This page records a search among 11 crystals of space group I-4m2 for a formation energy of −2.94 eV/atom, within 0.10 eV/atom. Each candidate is calculated in turn with LAK in VASP. Values of volume per atom, known for each candidate from previous calculations, are summarised in the following table.

```
candidate	volume per atom (Å³)
In5As4P	29.265
NbAlO4	11.831
GeSb2S4	24.264
Si3Ge5Sn2	25.246
Hf2SiGeO8	11.275
Hg5SeS4	28.370
Ga5As4P	23.311
SiSn	22.104
La2H2C	26.999
HfTiSi2O8	10.350
Al5As4P	22.956
```

The candidates were chosen with the help of a trend seen in earlier results for crystals of space group I-4m2: where the volume per atom is larger, the formation energy is mostly higher as well.

The first candidate is Si3Ge5Sn2, for which 0.10 eV/atom is obtained. With the result above the target, HfTiSi2O8 is calculated next, as its volume per atom of 10.350 Å³ is smaller. This yields −3.32 eV/atom. Fitting a straight line to the last two results gives a volume per atom of about 12.005 Å³. So NbAlO4 is next, at 11.831 Å³. Its result is −2.98 eV/atom. This crystal is therefore the one that was sought, and the search ends after three runs.